Finding the biaxial strain in the (0001) plane that gives VMoN2 (P-3m1) a wanted volume per atom

At which biaxial strain in the (0001) plane does VMoN2 (P-3m1) have a volume per atom of 8.923 Å³, within 0.040 Å³? To find out, we run PBEsol calculations in the unnamed code at several settings. Calculations are available only at -3, -1.5, 0, +1.5 and +3 %, so the answer has to be chosen from among these settings.

Starting at 0 %, the result is 9.105 Å³. The result up to now is too high. It is known that stretching a crystal usually gives it more volume, so the setting should be changed in that sense, and we therefore try −1.5 %, obtaining 8.898 Å³. Since this lies within the tolerance of the target value, we stop here, having made two runs in total.